We look for the strain along [0001] under uniaxial stress that gives Ti2Si3C5 (P3m1) a minimum optical phonon frequency of 82.67 cm⁻¹, to within 0.40 cm⁻¹. Each run is a PBEsol calculation in the unnamed code. For this search, the available settings are -1, -0.5, 0, +0.5 and +1 %. Values in between cannot be calculated.

The first run, at 0 %, gives 86.98 cm⁻¹. That is too high. One run does not show which way to go. So a second run follows at +0.5 %. It gives 84.76 cm⁻¹. A straight line through the last two runs reaches the target near +0.97 %. The closest available setting is +1 %. It gives 82.60 cm⁻¹. It meets the tolerance. In total the search took three runs.

Here are the runs, in the order in which they were carried out.

| strain (%) | min. optical phonon at Γ (cm⁻¹) |
|---|---|
| 0 | 86.98 |
| 0.5 | 84.76 |
| 1 | 82.60 |